Pressure as a control parameter for the density of HfSn3O6 (P4/mmm)

It is to be determined at which pressure the density of HfSn3O6 (P4/mmm) reaches 7.86 g/cm³, within 0.02 g/cm³. This is answered by calculations with PBEsol in VASP 6.6.1. No setting other than 0, 2, 4 and 6 GPa can be used in a run.

A first calculation at 0 GPa yields 7.73 g/cm³. Because pressure raises the density and the current value is too low, 4 GPa is chosen for the next run. It yields 7.90 g/cm³. The target lies between the results at 0 GPa and 4 GPa, so the next run is made at 2 GPa, between these two settings. It gives 7.81 g/cm³. A setting within the tolerance is not found. The results for the adjacent settings 2 GPa and 4 GPa lie on either side of the target of 7.86 g/cm³, each outside the tolerance. Of the two, 4 GPa is closer, at 7.90 g/cm³. The target is estimated to be reached at about 3.1 GPa by a straight line between them.